At which biaxial strain in the (0001) plane does the density of MnCoNi (P3m1) reach 9.81 g/cm³, within 0.04 g/cm³? Calculations with PBEsol in VASP 6.6.1 answer this. Only the settings -3, -1.5, 0, +1.5 and +3 % are available for the runs, so the answer has to be one of these.

At 0 %, the first calculation gives 9.37 g/cm³. The value so far is too low. Since stretching a crystal usually lowers its density, the next setting to try is -3 %, which gives 9.82 g/cm³.

This meets the target of 9.81 g/cm³ within the tolerance, and the search ends. If we interpolate between the runs, exactly 9.81 g/cm³ corresponds to about -2.93 %.